We want to find the strain along [11-20] under uniaxial stress at which TiNb2CN2 (P3m1) has a transverse strain of -0.59 %, give or take 0.07 %. The runs use SevenNet-l3i5 in SevenNet. The choice is limited to -2.4, -1.2, +1.2 and +2.4 %. Runs at other settings are not possible.

The search begins at -2.4 %, with a result of 0.77 %. The result so far is too high, and a crystal that is stretched in one direction usually shrinks across it. On that basis the search continues with +1.2 %, which returns -0.38 %. A straight line through the last two runs reaches the target at about +1.9 %. The nearest available setting is +2.4 %, which gives -0.75 %. Between the neighbouring settings +1.2 % and +2.4 % the result crosses the target of -0.59 %, but neither run is within the tolerance. We therefore report the closer one, +2.4 %, with -0.75 %. A straight line through the two results suggests the target lies at about +1.9 %.

Below, the same runs are set out in a single table, in the order in which they were carried out.

```
strain (%)	transverse strain (%)
-2.4	0.77
1.2	-0.38
2.4	-0.75
```